For MgZnO2 (Pm), the share of Zn replaced by Cd is varied until the volume per atom is 14.9 Å³ within 0.1 Å³. Each run is a BLYP calculation in VASP 6.6.1. Runs are possible only at 0, 33.3, 66.7 and 100 %.

A first calculation at 66.7 % yields 14.1 Å³. The value is below the target. A single run says nothing about direction, so 100 % is tried as well and gives 14.9 Å³. This is within the tolerance, so the search ends.